The target was a band gap of 1.03 eV for Ga3AsP2 (P3m1), with a tolerance of 0.01 eV, and the setting to find was the shear strain between [11-20] and [0001]. All runs used LDA in CP2K 2026.2. The calculations could only be run at 0, +1.5, +3 and +4.5 %.

I started at 0 %, which gave 1.15 eV. The result from the first run, made at an end setting, was too high. Because no setting existed past that end, the search could only continue in one direction, and +3 % gave 1.03 eV. That was within the tolerance of the target, so the search stopped there.